**A target formation energy among crystals with the half-Heusler structure**

The workflow calculates the formation energy of 9 crystals with the half-Heusler structure, one at a time. It stops when a result lies within 0.03 eV/atom of −1.06 eV/atom. The calculations use optB88-vdW in SIESTA 5.4.2.

Earlier calculations give the mean nearest-neighbour distance for every candidate. They are listed below.

| candidate | mean nearest-neighbour distance (Å) |
|---|---|
| NaSrAs | 3.11 |
| LuHgSn | 2.97 |
| ScRhS | 2.58 |
| LuAuSn | 2.88 |
| ScRhTe | 2.75 |
| ScRhSe | 2.65 |
| LuCdSn | 2.98 |
| NaSrP | 3.04 |
| NaSrSb | 3.29 |

For crystals with the half-Heusler structure, earlier results show a trend. Where the mean nearest-neighbour distance is larger, the formation energy is mostly higher. The choice of candidates follows this trend.

The search starts with LuHgSn. The result is −0.31 eV/atom. The value is too high. ScRhS is calculated next, because its mean nearest-neighbour distance of 2.58 Å is smaller. The result is −1.20 eV/atom. The linear estimate through the last two points is a mean nearest-neighbour distance of about 2.64 Å. No remaining candidate matches it exactly. ScRhSe is nearest, at 2.65 Å, and gives −1.07 eV/atom. This crystal is the one that was looked for. The search ends here.